For Au (fcc), the pressure giving a mean nearest-neighbour distance of 2.8464 Å (within 0.0040 Å) is determined by EAM calculations in LAMMPS 22 Jul 2025. Runs can be made at 0, 4, 8 and 16 GPa and at no other settings.

The first run, at 8 GPa, gives 2.8376 Å.
Because pressure usually brings the atoms closer together, a value that is too low points to the next setting, 0 GPa. It gives 2.8771 Å.
Since the target falls between the runs at 0 GPa and 8 GPa, the next run is at 4 GPa, giving 2.8565 Å.
With the target of 2.8464 Å falling between the results for the neighbouring settings 4 GPa and 8 GPa, and neither within tolerance, the search ends without a match. The best available setting is 8 GPa, giving 2.8376 Å. The target would be reached at about 6.1 GPa on a straight line between the two.

All runs so far, in chronological order:

| pressure (GPa) | mean nearest-neighbour distance (Å) |
|---|---|
| 8 | 2.8376 |
| 0 | 2.8771 |
| 4 | 2.8565 |